The question is which of 12 nitrogen-doped crystals that contain carbon has a substitution energy of −2.38 eV, within 0.08 eV. It is answered by calculating the substitution energy of the candidates one by one, with PBEsol in VASP.

The table below gives the distance to the site's neighbours for each candidate, as obtained in earlier calculations.

| candidate | crystal structure | defect | mean distance to neighbours (Å) |
|---|---|---|---|
| SrHfB2C2 | P-3m1 | N-doped, cell of 24 atoms | 1.731 |
| TiAl2Mo3C2 | P3m1 | N-doped, cell of 32 atoms | 2.083 |
| Ga2CO | P3m1 | N-doped, cell of 36 atoms | 1.968 |
| Ti4AlGaC2 | P-6m2 | N-doped, cell of 32 atoms | 2.074 |
| ZrHfC2 | R-3m | N-doped, cell of 28 atoms | 2.317 |
| NbSiC2 | P3m1 | N-doped, cell of 36 atoms | 1.959 |
| Si2GeSnC2 | P3m1 | N-doped, cell of 24 atoms | 2.080 |
| ZrTa4C5 | I4/m | N-doped, cell of 30 atoms | 2.276 |
| Zr2AlC | P6_3/mmc | N-doped, cell of 32 atoms | 2.261 |
| GeSiC2 | P-4m2 | N-doped, cell of 32 atoms | 1.932 |
| Hf2TlC | P6_3/mmc | N-doped, cell of 32 atoms | 2.243 |
| Si4Ge2SnC3 | P3m1 | N-doped, cell of 30 atoms | 1.818 |

Earlier results for nitrogen-doped crystals that contain carbon show that those with a larger distance to the site's neighbours mostly have a lower substitution energy. This is used to guide the choice of the next candidate.

A value of −0.58 eV is obtained for N-doped Si4Ge2SnC3, the first candidate. A larger distance to the site's neighbours should bring the value down, so N-doped Hf2TlC is chosen, with 2.243 Å. Its result is −1.75 eV. The value is too high. The next candidate is therefore N-doped ZrHfC2, whose distance to the site's neighbours of 2.317 Å is larger, and −2.43 eV is found for it. The target, −2.38 eV, is met within the tolerance, so the search ends with this crystal after three runs.